The goal is the pressure at which BaTiSO2 (P4/mmm) has a lattice parameter a of 4.0397 Å, to within 0.0030 Å. Each run uses PBEsol in Quantum ESPRESSO 7.5. Only 0, 2.5, 5 and 7.5 GPa are open to calculation.

Start at 0 GPa. This gives 4.0786 Å. So far the result is too high. We know that pressure usually shortens the lattice parameters. That points to 2.5 GPa, which gives 4.0576 Å. The linear estimate from the last two runs is about 4.6 GPa. We take 5 GPa, the nearest available, and obtain 4.0379 Å. The target is 4.0397 Å, and this result lies within the tolerance. We stop here.